At which biaxial strain in the (110) plane does the strain normal to the plane of TaW3 (Pm-3n) reach 1.94 %, within 0.20 %? Calculations with PET-OMAD-S in UPET 0.3.1 answer this question. At present, runs can be set up at -2, -1, +1 and +2 % only.

A first run at +1 % results in -0.93 %. Because a crystal that is stretched in a plane usually gets thinner across it, a value that is too low calls for a move toward -1 %. The run there gives 0.98 %. According to a straight line through the last two runs, about -2.0 % should meet the target. The run at -2 %, the closest setting, gives 1.96 %. After three runs, the setting -2 % gives 1.96 %, which meets the target.